Searching crystals that contain nitrogen for a target minimum direct gap

The target is a minimum direct gap of 1.472 eV, within 0.060 eV. There are 9 crystals that contain nitrogen to choose from. Candidates are calculated one by one, using PBEsol in VASP.

Each candidate comes with a known mean atomic mass. The values are listed here.

| candidate | structure | mean atomic mass (u) |
|---|---|---|
| Al4GaN5 | Imm2 | 25 |
| Y2Sc2GaN5 | Cm | 41 |
| ZrSi2N4 | R3m | 29 |
| Li4HN | I4_1/a | 7 |
| CuSi2N3 | Cmc2_1 | 27 |
| Y3Al2GaN6 | P3m1 | 40 |
| YSc3Al3In2N9 | P31m | 37 |
| ScB3N4 | P3m1 | 17 |
| Sc3AlGaN5 | I4mm | 30 |

For crystals that contain nitrogen, earlier results link two properties. When the mean atomic mass is higher, the minimum direct gap is mostly smaller. The search follows this trend. The first candidate is CuSi2N3. Its minimum direct gap comes out at 2.697 eV. Too high. The next candidate needs a higher mean atomic mass. That is Y2Sc2GaN5, at 41 u. Its result is 1.083 eV. Use a straight line through the two latest results. It suggests a mean atomic mass of about 38 u. The nearest candidate left is YSc3Al3In2N9, at 37 u. It gives 1.918 eV. The last two results define a straight line. That line meets the target at a mean atomic mass near 39 u. So Y3Al2GaN6 is next, at 40 u. It yields 1.740 eV. In all, four runs were made. None of them gave the wanted crystal. By the rule that guided the search, its mean atomic mass should be between 40 u and 41 u. No untried candidate has a mean atomic mass in that range. The closest value, 1.740 eV, was found for Y3Al2GaN6.